Among 14 crystals of four elements, one is to be found whose formation energy equals −1.9743 eV/atom within a tolerance of 0.1000 eV/atom. The candidates are calculated one after another, with r2SCAN in VASP 6.6.1.

The table below lists the mean nearest-neighbour distance of the candidates, taken from earlier calculations.

| candidate | structure | mean nearest-neighbour distance (Å) |
|---|---|---|
| LiLa2MgAg4 | P4/mmm | 3.1256 |
| Ti2SiGeO8 | I-4 | 1.7607 |
| AgAuPd6Sn4 | P-3m1 | 2.7233 |
| Ge4PbTe2Se3 | I4mm | 2.6819 |
| ZrTi2MoC4 | P2/m | 2.1868 |
| Rb4Ni3Pd3S8 | C2 | 2.5170 |
| BaTi2PbO6 | Amm2 | 2.0336 |
| Zn3CdTe3Se | R3m | 2.5806 |
| HfAlCoCu | Pmm2 | 2.4628 |
| ZnSiAsP | P-4 | 2.3244 |
| Mg3Cd3Te4S2 | Pm | 2.6454 |
| Ga4CdAs4S | R3m | 2.4365 |
| Ca2IrSnO6 | P4/mmm | 2.1413 |
| BaSrPb2O6 | Imm2 | 2.2541 |

Earlier results for crystals of four elements show that those with a larger mean nearest-neighbour distance mostly have a higher formation energy. This is used to guide the choice of the next candidate.

The search is begun with Ga4CdAs4S, for which −0.5181 eV/atom is obtained. This is too high, so a crystal with a smaller mean nearest-neighbour distance is taken next: BaTi2PbO6, whose mean nearest-neighbour distance is 2.0336 Å. It gives −3.0147 eV/atom. The linear estimate from the last two results is a mean nearest-neighbour distance of about 2.2015 Å. Since ZrTi2MoC4, at 2.1868 Å, is the closest candidate remaining, it is calculated next, giving −0.7746 eV/atom. If the last two results are joined by a straight line, the target corresponds to a mean nearest-neighbour distance of roughly 2.1048 Å. Among those not yet calculated, Ca2IrSnO6 (2.1413 Å) is nearest, and the result is −1.9853 eV/atom. The search is concluded here, as this crystal gives the required value.